**Setting the share of K replaced by Cs to reach a chosen longitudinal speed of sound in KCl (rock salt)**

At which share of K replaced by Cs does the longitudinal speed of sound of KCl (rock salt) come to 3.930 km/s? We accept results within 0.060 km/s. The calculations use PET-OMAD-S in UPET. Only the following settings are possible for the runs: 0, 25, 75 and 100 %.

The first result, at 75 %, is 2.712 km/s.

This is below the target. We cannot yet tell which way to move. A second run at 0 % gives 3.900 km/s.

So the target of 3.930 km/s is met within the tolerance. It took two runs.